**A crystal with a target formation energy among crystals that contain niobium**

This section asks which of 11 crystals that contain niobium reaches a formation energy of -1.0009 eV/atom, to within 0.1000 eV/atom. Candidates are calculated one by one with r2SCAN in VASP 6.6.1.

The table below gives the known mean atomic mass for every candidate.

| candidate | structure | mean atomic mass (u) |
|---|---|---|
| TaNbO4 | Cmmm | 56 |
| Ti4NbN5 | C2/m | 35 |
| Nb3WO8 | Cmmm | 49 |
| TiNb5N6 | R32 | 50 |
| Nb3In | Pm-3n | 98 |
| TaNb3CN3 | Pmm2 | 64 |
| BaScNbPbO6 | R3 | 58 |
| NbAg3S4 | P-43m | 68 |
| NbGaO4 | C2/m | 38 |
| ZrTa3Nb2N3 | Cm | 96 |
| NbMoAs4 | P2/m | 81 |

For crystals that contain niobium, earlier results link mean atomic mass and formation energy. Those with a higher mean atomic mass mostly have a higher formation energy. This relation guides the choice. The first calculation is for Nb3WO8. It yields a formation energy of -2.5955 eV/atom. Since the result is too low, NbMoAs4 is chosen next for its higher mean atomic mass of 81 u. It yields -0.4397 eV/atom. Line through the last two results: mean atomic mass ≈ 73 u. Nearest candidate left is NbAg3S4 at 68 u. It gives -0.5765 eV/atom. Since the result is too high, BaScNbPbO6 is chosen next for its lower mean atomic mass of 58 u. It yields -3.0144 eV/atom. A straight line through the last two results puts the target at a mean atomic mass of about 66 u. Of the crystals left, TaNb3CN3 comes nearest (64 u) and gives -1.0385 eV/atom. The search concludes with TaNb3CN3. Its result of -1.0385 eV/atom meets the target of -1.0009 eV/atom.